For InN (wurtzite), the volume per atom depends on the strain along [0001] under uniaxial stress. We look for the setting that gives 15.639 Å³, within 0.007 Å³, using PBE+D4 in VASP. Only a fixed set of settings can be run: -1, -0.5, 0, +0.5 and +1 %.

The search begins at +1 %, and this run gives 15.752 Å³. Here the result is too high. Since stretching a crystal usually gives it more volume, we can tell where to look rather than guess. The next run uses +0.5 %, and it yields 15.715 Å³.

From the last two points, a straight line predicts the target at roughly −0.53 %. At −0.5 %, the nearest available setting, we get 15.643 Å³. That is close enough to 15.639 Å³, and we can stop here.